The aim is to find the biaxial strain in the (001) plane at which the density of SrCaSi (Pnma) reaches 2.871 g/cm³, within 0.007 g/cm³. This is determined by a series of PET-MAD-S 1.6 calculations in UPET. Calculations are available only at the following settings: -1, 0, +1 and +2 %.

At -1 %, the initial calculation yields 2.888 g/cm³.
The result up to this point is too high. Given that stretching a crystal usually lowers its density, the setting +1 % is examined next. It gives 2.816 g/cm³.
With the target bracketed by the runs at -1 % and +1 %, the calculation is repeated at 0 %, which lies in between, and gives 2.852 g/cm³.
Although 2.871 g/cm³ lies between the results for -1 % and 0 %, which are adjacent among the available settings, neither result falls within the tolerance. Of the two, -1 % comes closest, with 2.888 g/cm³. Interpolating linearly gives an estimate of about -0.5 %.